Using LDA in SIESTA 5.4.2, candidates among 15 crystals that contain phosphorus are calculated one by one until one has an effective hole mass within 0.02 mₑ of 0.24 mₑ. Given data: the minimum direct gap of every candidate, taken from earlier calculations.

```
candidate    structure  minimum direct gap (eV)
GaBSbP            P3m1                    1.016
AlB7P8            Imm2                    0.697
Ga4As3P             Cm                    0.788
AlGa2As2P        I-4m2                    1.404
Ga2BAs2P          Imm2                    0.606
Ga2In3As2P3       Imm2                    0.499
Ga2AsP              Cm                    1.156
LiPO2             P3m1                    2.096
Mg2PI             P3m1                    1.187
AlGaIn3P5          R3m                    0.824
Zn2SiSnP4          I-4                    1.429
Ga2InAs2P         Imm2                    0.297
Al4GaP5           Imm2                    1.446
Ga4InAs2P3         R3m                    0.761
GaAlP2             R3m                    1.843
```

For crystals that contain phosphorus, earlier results suggest that a larger minimum direct gap mostly comes with a larger effective hole mass. The candidates are picked with this in mind. Candidate one, AlGaIn3P5, has an effective hole mass of 0.19 mₑ. To bring the value up, GaBSbP is taken next, since its minimum direct gap is larger (1.016 eV). The result is 0.24 mₑ. The search therefore ends here, after two runs, with the crystal that reaches 0.24 mₑ.